This entry records a search among 16 crystals of space group R-3m for one with a Young's modulus of 489 GPa, within 20 GPa. Candidates are calculated one after another with PBEsol, using the unnamed code.

The candidates and their mean nearest-neighbour distance, taken from earlier calculations, are shown below.

```
candidate  mean nearest-neighbour distance (Å)
AuPt                                      2.81
Sc4InN5                                   2.24
KSbO2                                     2.46
ScAlN2                                    2.11
ZnCN2                                     1.46
AlPd                                      2.61
SiSn                                      2.54
NaInS2                                    2.69
ScNbC2                                    2.24
ZrTaC2                                    2.25
Al4GaN5                                   2.03
MgAl                                      2.99
K4PBr                                     3.20
NaBiSe2                                   2.96
Nb2Mo3                                    2.73
InAgSe2                                   2.79
```

Among crystals of space group R-3m, a larger mean nearest-neighbour distance has mostly gone with a lower Young's modulus in earlier results. The search uses this to pick the next candidate.

AuPt is tried first and gives 149 GPa.

The value is below the target. The next candidate has a smaller mean nearest-neighbour distance: Al4GaN5, at 2.03 Å, which gives 489 GPa.

This is the crystal being sought, so the search ends here.